**Finding the pressure that gives SiGeSn2 (P-4m2) a chosen lattice parameter c**

The aim is to find the pressure at which SiGeSn2 (P-4m2) has a lattice parameter c of 5.87 Å, within 0.01 Å. Each run is a PBEsol calculation in VASP. A run can be set up at 0, 1.5, 3, 4.5 and 6 GPa, but not at any other setting.

The search starts at 1.5 GPa. The result is 5.99 Å. The current result is too high, and pressure usually shortens the lattice parameters. The search therefore continues with 3 GPa, which gives 5.95 Å.

A straight line through the last two points crosses the target at about 6.0 GPa. Of the available settings, 6 GPa is nearest. It gives 5.87 Å. This is within the tolerance. The search is complete.